For AlGa2AsN4 (P-4m2) I look for the pressure that brings the change in volume per atom to −3.3 %, give or take 0.2 %, using PBEsol in Quantum ESPRESSO. Runs are possible at 3, 6, 9 and 12 GPa only, so I have to work with those points.

First run at 9 GPa: −4.9 %. Too low, and the direction is unknown after one run. Second run at 6 GPa: −3.4 %. This is close enough to −3.3 %, and the search ends.